The runs below search 14 films with (11-20) faces for one with an ionisation energy of 7.4 eV, within 0.1 eV. Candidates are taken in turn, and each is calculated with PW91 in GPAW. The crystal structures used here had already been relaxed with PBEsol before these calculations were run. Earlier calculations give the band gap of each candidate, and these values are listed in the following table.

| candidate | crystal structure | film | band gap (eV) |
|---|---|---|---|
| GaInBP3(11-20) | P3m1 | 7.5 Å | 0.96 |
| SrCaF4(11-20) | R-3m | 7.9 Å | 5.57 |
| BeO(11-20) | wurtzite | 13.5 Å | 6.03 |
| Ga2PN(11-20) | P3m1 | 5.3 Å | 1.07 |
| Al2AsP(11-20) | R3m | 9.9 Å | 0.87 |
| Si2GeC(11-20) | R3m | 3.5 Å | 0.85 |
| MgTiNi2Bi2(11-20) | R3m | 4.3 Å | 0.29 |
| LiTaO3(11-20) | R3c | 5.1 Å | 3.79 |
| Li2HCl(11-20) | R-3m | 8.3 Å | 3.60 |
| Ga2InAs2P(11-20) | P3m1 | 6.1 Å | 0.42 |
| GaInSb2(11-20) | P3m1 | 8.9 Å | 0.95 |
| Al2GaAsP2(11-20) | P3m1 | 3.9 Å | 2.00 |
| AlInP2(11-20) | P3m1 | 18.0 Å | 1.31 |
| Zn2TeSe(11-20) | P3m1 | 6.2 Å | 2.22 |

Earlier results for films with (11-20) faces show that those with a larger band gap mostly have a higher ionisation energy, and this guided the choice of candidates.

For Ga2PN(11-20), the first crystal tried, the result is 5.4 eV.

Being below the target, this calls for a larger band gap. The next candidate is therefore SrCaF4(11-20), whose band gap of 5.57 eV leads to 6.7 eV.

That result is too low, so the next candidate is a crystal with a larger band gap: BeO(11-20), whose band gap is 6.03 eV. It gives 7.4 eV.

This crystal is therefore the one the search was looking for, found after three runs.